### Searching crystals that contain aluminium for a target band gap

Using PBE in ABINIT, we work through 14 crystals that contain aluminium, one at a time, in search of a band gap of 3.859 eV within 0.100 eV. A relaxation with PBEsol provides the crystal structures used here.

The table below lists the known mean atomic mass of every candidate.

| candidate | mean atomic mass (u) |
|---|---|
| AlAg (R-3m) | 67 |
| Al2Se3 (R3) | 58 |
| NbAl10W (P312) | 46 |
| AlGa2N3 (Immm) | 35 |
| Al2InCu3O6 (C2/m) | 38 |
| AlGaSbP (P3m1) | 62 |
| AlGaO3 (R3m) | 29 |
| Sc3AlN4 (I4/mmm) | 27 |
| Al7GaN8 (Cm) | 23 |
| AlIn3As2P2 (Cm) | 73 |
| KAlO2 (Fd-3m) | 25 |
| Al2AsP (P-4m2) | 40 |
| Zr4AlIn (P-6m2) | 84 |
| AlIn3P4 (R3m) | 62 |

For crystals that contain aluminium, earlier results link a higher mean atomic mass to a mostly smaller band gap, and the search relies on this link.

For the first candidate, KAlO2, the calculation yields 3.029 eV. To bring the result up, we take a crystal with a lower mean atomic mass, namely Al7GaN8 at 23 u. Its result is 3.860 eV. The result matches the target within the tolerance, which identifies this crystal as the one sought.